Which of 13 films with (010) faces has an ionisation energy of 5.641 eV, within 0.100 eV, is examined here with PBEsol in VASP, the ionisation energy being calculated for one candidate at a time.

The following table lists the candidates together with their band gap, taken from earlier calculations.

| candidate | crystal structure | film | band gap (eV) |
|---|---|---|---|
| Sc2AlIn2N5(010) | Imm2 | 6.8 Å | 0.963 |
| Sc3GaIn2N6(010) | C2/m | 9.6 Å | 0.678 |
| BaH2(010) | Pnma | 10.3 Å | 2.495 |
| PbCl2(010) | Pnma | 4.5 Å | 3.137 |
| Al2SiGeO7(010) | Cm | 7.9 Å | 2.865 |
| AlIn2Cu3O6(010) | C2/m | 4.7 Å | 0.326 |
| MgCd3S4(010) | P2_1/m | 3.8 Å | 1.225 |
| AlGaB2N4(010) | Cm | 4.2 Å | 1.455 |
| MgZnCd2S4(010) | Cm | 8.0 Å | 2.336 |
| BaSrI2F2(010) | P2_1/m | 9.1 Å | 4.205 |
| CsI3(010) | Pnma | 10.2 Å | 1.804 |
| Sc2Ge2Te3Se2(010) | Cm | 8.5 Å | 0.845 |
| SiGe2Sn(010) | Fmm2 | 9.9 Å, H-capped | 0.531 |

Among films with (010) faces, a larger band gap has been found in earlier results to go mostly with a higher ionisation energy, and the selection was guided accordingly. The search is begun with Al2SiGeO7(010), giving 7.415 eV. This result is too high, so a crystal with a smaller band gap is taken next: MgCd3S4(010), with a band gap of 1.225 eV. It gives 5.472 eV. A linear estimate from the two most recent results suggests a band gap of roughly 1.368 eV. The closest candidate left is AlGaB2N4(010), at 1.455 eV, which yields 5.470 eV. Contrary to expectation, the calculation of AlGaB2N4(010) moves the result away from the target. The band gap is thus not all that counts, and the search is continued. To raise the result, a crystal with a larger band gap is selected: CsI3(010) (1.804 eV). Its calculation yields 5.591 eV. This crystal is therefore the one that was sought, and the search was concluded after four runs.